Using VASP with HSE06, candidates from 14 crystals of space group I-42d are calculated one by one until one has a shear modulus of 26.4 GPa within 0.9 GPa.

Each candidate's volume per atom, known from earlier calculations, is shown in the table.

| candidate | volume per atom (Å³) |
|---|---|
| SnO2 | 23.3 |
| SiO2 | 15.5 |
| GaCuSe2 | 22.2 |
| Cd2SeS | 27.2 |
| CdGeP2 | 22.5 |
| MgPbP2 | 26.2 |
| AlCuSe2 | 21.9 |
| Cd2TeS | 30.0 |
| CdSiP2 | 21.2 |
| MgSiAs2 | 23.3 |
| GaAgSe2 | 25.1 |
| AlAgTe2 | 30.8 |
| CdSiSb2 | 30.2 |
| Ga2SiSe | 23.1 |

Earlier results for crystals of space group I-42d show that those with a larger volume per atom mostly have a lower shear modulus. This guides the choice. A first calculation, for GaCuSe2, returns 31.1 GPa. With the value too high, MgSiAs2 is tried next for its larger volume per atom of 23.3 Å³. Result: 32.6 GPa. Contrary to the rule of thumb, MgSiAs2 takes the result away from the target, showing that volume per atom is not the whole story. Searching continues. With the value too high, MgPbP2 is tried next for its larger volume per atom of 26.2 Å³. Result: 26.4 GPa. That matches the target of 26.4 GPa, so this is the crystal the search was looking for. Total: three runs.